### Which strain along [0001] under uniaxial stress gives GaIn2P3 (P3m1) the wanted volume per atom

This entry records a search over strain along [0001] under uniaxial stress for GaIn2P3 (P3m1). The target is a volume per atom of 24.99 Å³, within 0.02 Å³, and each run is a GFN1-xTB calculation in tblite. The available runs cover -0.75, 0, +0.75 and +1.5 % and nothing in between.

At 0 % the result is 24.87 Å³. With the value too low, I used what is known from physics: stretching a crystal usually gives it more volume. That pointed me to +0.75 %, and the run gave 24.95 Å³. Since the last step fell short, I continue to +1.5 % and get 25.04 Å³. Neither +0.75 % nor +1.5 % gives a result within the tolerance, although these neighbouring settings bracket the target of 24.99 Å³. +0.75 % is the closer of the two, with 24.95 Å³. If the value changes linearly between them, the target lies at about +1.08 %.

I list the runs below in the same order as I carried them out.

| strain (%) | volume per atom (Å³) |
|---|---|
| 0 | 24.87 |
| 0.75 | 24.95 |
| 1.5 | 25.04 |